Suppose we want the band gap of ZnSiN2 (Pna2_1) to be 4.20 eV, give or take 0.01 eV. What biaxial strain in the (001) plane is needed? Calculations with PBE+D3(BJ)+U, using VASP, will tell us. We are limited to a fixed set of settings here, namely -0.5, 0, +0.5 and +1 %, so no other values can be chosen.

We begin at +0.5 %, which gives 4.02 eV. This is below the target. To see which way to move, we need a second run, so we try 0 % and get 4.11 eV.

A linear estimate from the last two runs points to about -0.50 %. The nearest setting we can use is -0.5 %, and it gives 4.20 eV. That is close enough to the target of 4.20 eV, and we can stop.